Adjusting share of S replaced by Te to reach a chosen density of states near the Fermi level in HfSn2SeS5 (single layer)

Task: find the share of S replaced by Te at which the density of states near the Fermi level of HfSn2SeS5 (single layer) reached 0.247 states/eV per atom, within 0.007 states/eV per atom. Calculations were run with PBE in GPAW. Only the settings 40, 60, 80 and 100 % were available for runs.

Started at 80 %. Result: 0.301 states/eV per atom. Since the value was too high and one run gave no direction, the next run was placed at 60 %. Result: 0.242 states/eV per atom. The search ended here, since the result was inside the tolerance. Total: two runs.